Take ZnCdTe2 (R3m). We change its biaxial strain in the (0001) plane until the density is 5.617 g/cm³, within 0.020 g/cm³. The calculations are PET-OMat-S, done in UPET. The catch is that runs exist for -2, -1, 0, +1 and +2 % and for nothing in between.

The search begins at 0 %, which gives 5.465 g/cm³. Right now we are too low. From physics, stretching a crystal usually lowers its density. So the next run should use −2 %. That run gives 5.621 g/cm³. This is close enough to 5.617 g/cm³. We are done, after two runs. For exactly 5.617 g/cm³, interpolation between the runs points to about −1.95 %.